Among 10 point defects in crystals that contain aluminium, the aim was a maximum gap near the Fermi level of 3.692 eV to within 0.070 eV. Each candidate was calculated in turn with r2SCAN+D4 in the unnamed plane-wave code.

From earlier calculations, the candidates had the following values of distance to the site's neighbours:

<table>
<tr><th>candidate</th><th>crystal structure</th><th>defect</th><th>mean distance to neighbours (Å)</th></tr>
<tr><td>AlAgO2</td><td>R-3m</td><td>P-doped, cell of 52 atoms</td><td>2.328</td></tr>
<tr><td>ZnAl2O4</td><td>spinel</td><td>P-doped, cell of 28 atoms</td><td>2.258</td></tr>
<tr><td>LaAlO3</td><td>R-3c</td><td>Hg-doped, cell of 70 atoms</td><td>2.144</td></tr>
<tr><td>AlIn4As2P3</td><td>R3m</td><td>Si-doped, cell of 30 atoms</td><td>2.541</td></tr>
<tr><td>AlGaBAs3</td><td>P3m1</td><td>In-doped, cell of 54 atoms</td><td>2.532</td></tr>
<tr><td>Al2GaInN4</td><td>Cm</td><td>S-doped, cell of 32 atoms</td><td>2.285</td></tr>
<tr><td>Al2In2SbAs3</td><td>Pmm2</td><td>P-doped, cell of 32 atoms</td><td>2.495</td></tr>
<tr><td>AlInP2</td><td>P-4m2</td><td>Ga-doped, cell of 32 atoms</td><td>2.382</td></tr>
<tr><td>BaAl2Se2S2</td><td>Cccm</td><td>P-doped, cell of 28 atoms</td><td>2.351</td></tr>
<tr><td>AlGa2SbAs2</td><td>P3m1</td><td>5.56% Zn</td><td>2.509</td></tr>
</table>

The choice was guided by earlier results for point defects in crystals that contain aluminium: a larger distance to the site's neighbours mostly went with a smaller maximum gap near the Fermi level. The first candidate was S-doped Al2GaInN4, with a maximum gap near the Fermi level of 1.920 eV. The value fell short of the target, so we moved to a smaller distance to the site's neighbours and took Hg-doped LaAlO3 (2.144 Å), which gave 3.687 eV. This crystal was the one sought, which ended the search.